# A target formation energy among crystals of space group R3m

We screen 10 crystals of space group R3m for a formation energy of −0.55 eV/atom, with a tolerance of 0.03 eV/atom. Each calculation uses SevenNet-0+D3(BJ) in SevenNet and treats a single candidate. For guidance, the known mean atomic mass of each candidate appears below.

| candidate | mean atomic mass (u) |
|---|---|
| Mg2Zn3Cd2S7 | 49.57 |
| AlGaIn2P4 | 56.28 |
| InSbTeSe2 | 104.42 |
| GaInO3 | 46.51 |
| ScSb3Te3Se3 | 102.99 |
| InCdAsTe | 107.44 |
| MgCdS2 | 50.21 |
| Bi3SbTe3S3 | 122.77 |
| GaInTe2 | 109.94 |
| In2SeS | 85.17 |

The choice of candidates follows a trend in earlier results for crystals of space group R3m. There, a higher mean atomic mass mostly comes with a higher formation energy. The first candidate is Bi3SbTe3S3. Its formation energy comes out as −0.31 eV/atom. Since the value is above the target, we try GaInTe2, with a lower mean atomic mass of 109.94 u. This gives −0.28 eV/atom. The result for GaInTe2 moved away from the target, against the rule of thumb. The mean atomic mass is therefore not the only factor. The search continues. Since the value is above the target, we try ScSb3Te3Se3, with a lower mean atomic mass of 102.99 u. This gives −0.56 eV/atom. The search is complete after three runs, as this crystal meets the target within the tolerance.